Identifying one of the crystals that contain tin with a specified maximum zone-centre phonon frequency without LO shift

This entry records a search among 11 crystals that contain tin for one with a maximum zone-centre phonon frequency without LO shift of 337 cm⁻¹, to within 20 cm⁻¹. Candidates are calculated one after another using PBEsol in VASP. From previous calculations, the following values of the volume per atom are known for the candidates.

| candidate | volume per atom (Å³) |
|---|---|
| SnO2 (P3_121) | 16.4 |
| Mg2SiSnO6 (Cm) | 11.6 |
| HfSnO4 (P2_1/c) | 12.3 |
| BaTi2SnO6 (Imm2) | 12.7 |
| Ge2SnTe2Se (P3m1) | 26.3 |
| YAg2Sn (Heusler) | 20.6 |
| Zr2GeSnO8 (Cmm2) | 11.8 |
| Mg4HfSnO8 (P2/m) | 11.2 |
| La2SnPbO6 (R-3) | 15.9 |
| MoSnSe4 (I-4) | 29.8 |
| HfSnS4 (P2_1/m) | 20.3 |

For crystals that contain tin, previous results indicate that the maximum zone-centre phonon frequency without LO shift is mostly lower when the volume per atom is larger. This is used to order the candidates.

1. Starting with HfSnO4, the result was 767 cm⁻¹.
2. The value lies above the target. The next calculation was for YAg2Sn, which has a larger volume per atom (20.6 Å³), and the result was 156 cm⁻¹.
3. The straight line through the two latest results met the target at a volume per atom of about 18.1 Å³, and SnO2, at 16.4 Å³, was the nearest candidate left. It gave 752 cm⁻¹.
4. Drawing a straight line through the previous two results pointed to a volume per atom of about 19.3 Å³. Among those left, HfSnS4 (20.3 Å³) was closest. Its result was 334 cm⁻¹.

The result matches the target of 337 cm⁻¹, so this is the crystal that was looked for. The search took four runs.